### Screening films with (110) faces by electron affinity

We have 9 films with (110) faces and want the one whose electron affinity is 4.024 eV, give or take 0.100 eV. Using HSEsol in VASP 6.6.1, we compute the electron affinity candidate by candidate. The crystal structures had been relaxed beforehand, using PBE. For reference, these are the band gaps of the candidates from earlier calculations.

| candidate | crystal structure | film | band gap (eV) |
|---|---|---|---|
| InCuSe2(110) | I-42d | 6.2 Å | 1.630 |
| CsI(110) | – | 11 Å, Cs at the surface | 4.384 |
| Hf2Sn3O10(110) | – | 7 Å, Hf at the surface | 3.118 |
| KI(110) | CsCl type | 6.1 Å | 4.052 |
| CdPdO2(110) | Pmna | 5.3 Å | 2.103 |
| InSb(110) | zinc blende | 14.1 Å | 0.915 |
| MgO(110) | rock salt | 18.0 Å | 3.521 |
| CsH(110) | CsCl type | 10.9 Å | 2.708 |
| HgTe(110) | zinc blende | 11.8 Å | 0.853 |

The choice is guided by earlier results for films with (110) faces, in which those with a larger band gap mostly have a smaller electron affinity.

1. Our first calculation, for CsI(110), gives 1.536 eV.
2. Below the target, so we choose CdPdO2(110), whose band gap of 2.103 eV is smaller, and obtain 4.122 eV.

So this is the crystal we wanted, and the search ends here.